TiH (P4_2/mmc): volume per atom as a function of pressure

Calculations with LDA, performed in VASP 6.6.1, were used to establish at which pressure the volume per atom of TiH (P4_2/mmc) came to 9.207 Å³ within a tolerance of 0.030 Å³. No settings other than 0, 2.5, 5, 7.5 and 10 GPa could be used for the runs.

Starting at 0 GPa, the calculation gave a value of 9.419 Å³. The current value was too high, and because pressure lowers the volume per atom, the search turned to the side this implied. At 2.5 GPa the result was 9.259 Å³. Although the previous step moved towards the target, it fell short, and a run at 5 GPa followed. The result was 9.112 Å³. The search therefore found no suitable setting. Of the two neighbouring settings 2.5 GPa and 5 GPa, whose results lay on either side of the target of 9.207 Å³, 2.5 GPa was closer, with 9.259 Å³. Linear interpolation gave an estimate of about 3.4 GPa.